Let me now determine at which pressure the density of AlB2N3 (Fmm2) equals 2.631 g/cm³ to within 0.010 g/cm³. I calculate it with LDA, running the unnamed code. For this question I work with the settings 0, 1, 2 and 3 GPa only, because those are the ones at which a run can be done.

At 0 GPa I obtain 2.595 g/cm³. The current result is too low. I use the fact that pressure raises the density, so 1 GPa is the natural next step. It gives 2.659 g/cm³. The search stops here without success. The results for 0 GPa and 1 GPa enclose 2.631 g/cm³, but both fall outside the tolerance. Of the two, 1 GPa comes closest with 2.659 g/cm³. A linear estimate between them gives about 0.6 GPa.